Maximum atomic spin moment across crystals of three elements: search for a target value

This search looks through 13 crystals of three elements for a maximum atomic spin moment of 3.7 μB, within 0.1 μB. I ran vdW-DF-cx calculations in VASP for one candidate after another. For each candidate, the volume per atom from earlier calculations is as follows.

| candidate | volume per atom (Å³) |
|---|---|
| VCo2Si (Heusler) | 11.04 |
| MgCu3O4 (P-43m) | 11.47 |
| Co2WSi (Heusler) | 11.89 |
| Fe2Ni3Pt3 (P-4m2) | 12.69 |
| BaMn2Sn2 (I4/mmm) | 24.51 |
| MnCo2Si (Heusler) | 10.81 |
| MnFe2Ni (Pmmm) | 11.22 |
| LiCrTe2 (P-3m1) | 22.46 |
| Fe2Co3Ni3 (P-4m2) | 10.62 |
| CrAgTe2 (P-3m1) | 23.08 |
| MnFe2Co (Pmmm) | 10.94 |
| BaMn2Pb2 (I4/mmm) | 26.19 |
| BaMn2In2 (I4/mmm) | 25.02 |

I guide the choice by a trend seen in earlier results for crystals of three elements: those with a larger volume per atom mostly have a larger maximum atomic spin moment.

I started with MgCu3O4 and obtained 0.4 μB.

The result is below the target. Next came BaMn2Pb2, with a larger volume per atom of 26.19 Å³, which gave 3.6 μB.

This crystal is the one I was looking for.